**Picking out one of the crystals that contain silver by its density of states near the Fermi level**

Among 11 crystals that contain silver, we look for one with a density of states near the Fermi level of 0.88 states/eV per atom, within 0.01 states/eV per atom. We calculate candidates one by one with PBE+SOC in GPAW. Before these calculations, we relax the crystal structures with PBEsol.

Below we list the mean atomic mass of the candidates, known beforehand.

| candidate | structure | mean atomic mass (u) |
|---|---|---|
| Hf2Ag | I4/mmm | 154.95 |
| AgPt3 | Cmmm | 173.28 |
| Lu4Ag2AuIr | R-3m | 163.10 |
| CdCuAg | Imma | 94.61 |
| CuAg2Sn | Pmn2_1 | 99.50 |
| AlAg | WC type | 67.43 |
| Al3Ag | I4/mmm | 47.20 |
| TiAg | P4/nmm | 77.87 |
| InAg2Sn | P4/mmm | 112.32 |
| Lu4Ag2AuPt | R-3m | 163.46 |
| CaGaAgSb2 | P3m1 | 92.24 |

For crystals that contain silver, earlier results link a higher mean atomic mass to a higher density of states near the Fermi level in most cases. We let this steer the search.

For Lu4Ag2AuIr, our first candidate, the density of states near the Fermi level is 0.56 states/eV per atom.

Since the value lies below the target, we move to a higher mean atomic mass and take AgPt3, at 173.28 u. It yields 0.88 states/eV per atom.

This crystal meets the requirement, and we end the search.